For GeSnSe2 (Cmc2_1), the minimum direct gap should reach 0.406 eV, within 0.002 eV. The biaxial strain in the (100) plane needed is found with rev-vdW-DF2 in VASP 6.6.1. The choice is limited to 0, +0.8, +1.6 and +2.4 %, since runs are possible only there.

The search starts at 0 %, which gives 0.313 eV. Too low at the end of the range: the first run leaves only one side to search. Running +0.8 % next gives 0.356 eV. Through the last two results, a straight line meets the target at about +1.73 %, so the next run is at +1.6 %. It gives 0.400 eV. The step was in the right direction but too short. Going on to +2.4 % gives 0.406 eV. That lies close enough to the target of 0.406 eV, and the search stops here.

Below, each run appears in the order in which it was made.

```
strain (%)	minimum direct gap (eV)
0	0.313
0.8	0.356
1.6	0.400
2.4	0.406
```